The task is to find the share of Ag replaced by Li that brings the band gap of AgF (CsCl type) to 7.5 eV. A deviation of up to 0.4 eV is accepted. We use PBEsol in VASP. The available settings are 0, 50, 75 and 100 %. No others can be used.

At 75 %, the first run yields 1.7 eV. The result falls short of the target. We need a second point to find the direction. At 100 % we get 7.8 eV. This is within the tolerance, and the search ends. Interpolation between the runs puts an exact value of 7.5 eV near 98.8 %.